## Finding the biaxial strain in the (0001) plane that gives LiGaPdF6 (P-31c) a target mean nearest-neighbour distance

I searched for the biaxial strain in the (0001) plane that gives LiGaPdF6 (P-31c) a mean nearest-neighbour distance of 1.9548 Å, accepting a deviation of 0.0007 Å. All runs used PBEsol with VASP 6.6.1. It should be said that the calculations are restricted to -1, 0, +1 and +2 %.

At 0 %, the calculation gives 1.9463 Å.

Because stretching a crystal usually moves its atoms apart, and the current value is too low, the appropriate next step is +2 %. The run there gives 1.9551 Å.

The result is within the tolerance, which ends the search after two runs.